Which of 16 crystals with the half-Heusler structure has a minimum optical phonon frequency of 249 cm⁻¹, within 6 cm⁻¹? To answer this, candidates are calculated one after another using PBE in GPAW 26.7.0.

The table below lists the known mean atomic mass of each candidate.

```
candidate,mean atomic mass (u)
ZrCoAs,75.03
YNiBi,118.86
LiMgSn,49.98
LuAuSn,163.55
ZnAlAu,96.44
AlCuRu,63.87
TaNiSi,89.24
HfPtSi,133.89
VNiSi,45.91
AlGaAu,97.89
YHF,36.30
YRuBi,132.99
NbNiSi,59.89
HfNiGe,103.27
VRuSi,60.03
MnPdSb,94.37
```

Previous results show a tendency, within crystals with the half-Heusler structure, for a higher mean atomic mass to go with a lower minimum optical phonon frequency. This informs the order in which candidates are examined.

1. YHF is taken first, and its minimum optical phonon frequency is 283 cm⁻¹.
2. With the value above the target, a candidate with a higher mean atomic mass is needed, and NbNiSi (59.89 u) gives 252 cm⁻¹.

The result is within tolerance of the target, which identifies this as the crystal sought.